Calculations with PET-OMat-S in UPET 0.3.1 are used to find, among 10 crystals that contain palladium, one with a density of 6.685 g/cm³ within 0.200 g/cm³. Each calculation treats a single candidate. The following table lists the candidates together with the mean atomic mass of each, already known.

| candidate | structure | mean atomic mass (u) |
|---|---|---|
| NiPdSiGe | Pmn2_1 | 66.5 |
| FeCoNiPd | R3m | 70.0 |
| VPd3 | I4/mmm | 92.6 |
| LiPd | WC type | 56.7 |
| FeNiPdPt | Pmmm | 104.0 |
| Sr2Au3PdGe4 | C222 | 116.3 |
| Fe2PdPt | Cmmm | 103.3 |
| In4CoPd | P4/mmm | 104.1 |
| Na2PdO6 | R-3 | 27.6 |
| NiCuPdSn | Pmm2 | 86.8 |

Within crystals that contain palladium, those with a higher mean atomic mass have in earlier results mostly shown a higher density. The next candidate is chosen with this in mind.

The search begins with VPd3. Its density is 10.513 g/cm³.

Too high a result calls for a lower mean atomic mass. The candidate LiPd, at 56.7 u, gives 6.655 g/cm³.

Since this crystal matches the target of 6.685 g/cm³, the search concludes with it.